Calculations with PBEsol in GPAW are used to determine the strain along [100] under uniaxial stress at which the volume per atom of SnGeSiC (Pmn2_1) comes to 16.91 Å³, within a tolerance of 0.02 Å³. The settings available for the runs are limited to -3, -1.5, 0, +1.5 and +3 %.

A first calculation at 0 % returns 16.80 Å³. The result up to this point is too low. It is known that stretching a crystal usually gives it more volume, so the setting has to be shifted accordingly, and with +1.5 % the calculation gives 16.91 Å³. At +1.5 % we obtain 16.91 Å³, close enough to 16.91 Å³, so the search is complete after two runs.